The task is to find, among 14 crystals of two elements, a crystal with a Young's modulus of 100.7 GPa, give or take 8.0 GPa. We compute the candidates one by one with MEAM in LAMMPS.

The table lists the mean nearest-neighbour distance of each candidate from earlier calculations.

| candidate | structure | mean nearest-neighbour distance (Å) |
|---|---|---|
| NiPd | P4/nmm | 2.562 |
| Al7Co | P2/m | 2.699 |
| CoNi4 | I4/m | 2.492 |
| CoCu3 | Cu3Au type | 2.555 |
| LiMg2 | P-62m | 3.116 |
| FeCo3 | Fm-3m | 2.448 |
| AlN | rock salt | 2.046 |
| NiCu6 | C2/m | 2.531 |
| Li5Mg3 | Cmmm | 2.932 |
| FeCo9 | P-6m2 | 2.495 |
| NiPt | P4/mmm | 2.622 |
| Al6Co | C2/m | 2.661 |
| NiCu4 | R-3m | 2.530 |
| FeCo8 | I4/mmm | 2.472 |

Earlier results show a trend for crystals of two elements. A larger mean nearest-neighbour distance usually comes with a lower Young's modulus. We choose candidates with this in mind. We start with NiCu6, which gives 150.7 GPa. Since the result is too high, the next candidate has a larger mean nearest-neighbour distance: NiPt, at 2.622 Å, giving 226.3 GPa. Against the rule of thumb, NiPt moves away from the target. The mean nearest-neighbour distance is not all that matters. Since the result is too high, the next candidate has a larger mean nearest-neighbour distance: Al7Co, at 2.699 Å, giving 101.5 GPa. The result meets the target of 100.7 GPa, so this is our crystal.